At which pressure does the minimum direct gap of SiTeO4 (Cmmm) reach 0.94 eV, within 0.01 eV? We answer this with PBE+D3(BJ) calculations in CP2K 2026.2. Runs can be carried out at 0, 5, 10 and 15 GPa but not in between or beyond these settings.

At 5 GPa, the starting point, the result is 0.99 eV. The result lies above the target. To learn which way to go, we add a run at 0 GPa, which gives 1.03 eV.

A linear estimate through the two most recent results points to about 11.2 GPa. At 10 GPa, the nearest setting available, we get 0.94 eV. This is close enough to the target of 0.94 eV, within the tolerance, and the search ends after three runs.

The table below lists all of these runs in the order in which they were made.

| pressure (GPa) | minimum direct gap (eV) |
|---|---|
| 5 | 0.99 |
| 0 | 1.03 |
| 10 | 0.94 |